Which of the point defects in crystals that contain oxygen reaches the wanted change in volume per atom?

Which of 10 point defects in crystals that contain oxygen has a change in volume per atom of 20.15 %, within 0.40 %? We calculate the change in volume per atom one candidate at a time with r2SCAN in VASP. The table below lists the distance to the site's neighbours of each candidate from earlier calculations.

```
candidate	crystal structure	defect	mean distance to neighbours (Å)
IrO2	rutile	Pt-doped, cell of 24 atoms	2.005
Sr2FeClO3	P4/nmm	8.33% N	1.760
ZnAl2O4	spinel	12.5% Ga	1.953
Ga4GeO8	C2/m	12.5% Pb	2.264
KLaTi2O6	P4/mmm	8.33% N	2.037
RuO2	rutile	25% Co	1.909
MgCdC2O6	R-3	Ca-doped, cell of 40 atoms	2.284
SiGe2SnO8	C2/m	12.5% Cl	2.484
La2O3	P-3m1	Zr-doped, cell of 30 atoms	2.271
HfSiO4	I4_1/amd	25% Na	2.354
```

For point defects in crystals that contain oxygen, earlier results link a larger distance to the site's neighbours to a larger change in volume per atom in most cases, and we pick candidates accordingly. For Zr-doped La2O3, the first candidate, we get -2.55 %. We need a higher result, so we take SiGe2SnO8 with 12.5% Cl, with a larger distance to the site's neighbours of 2.484 Å. The calculation gives 19.92 %. This crystal matches the target of 20.15 %, and the search ends.